Target: a density of 2.45 g/cm³ for Na2AlBC2 (P-6m2), within 0.01 g/cm³, set by pressure. Runs use PBEsol in VASP 6.6.1. Calculations are available only at 0, 2, 4 and 6 GPa.

The search begins at 0 GPa, giving 2.39 g/cm³. Because pressure raises the density, a value that is too low calls for a move to 4 GPa. That setting gives 2.51 g/cm³. By a straight line through the last two results, the target lies at about 2.0 GPa. Run at the nearest setting, 2 GPa: 2.45 g/cm³. This meets the target within the tolerance, and no further runs are needed.